Which biaxial strain in the (001) plane brings the minimum direct gap of Si3CO8 (C2) to 5.73 eV, within 0.01 eV? LDA calculations in ABINIT give the answer. All crystal structures had been relaxed with another method, PBEsol, before these runs. Calculations can be done at -1.5, -0.75, 0, +0.75 and +1.5 % and at no other settings.

Starting at 0 % gives 5.78 eV. The result is too high. To find the direction, a second run is made at +0.75 %, which gives 5.73 eV. That is close enough to the target of 5.73 eV, and the search stops after two runs.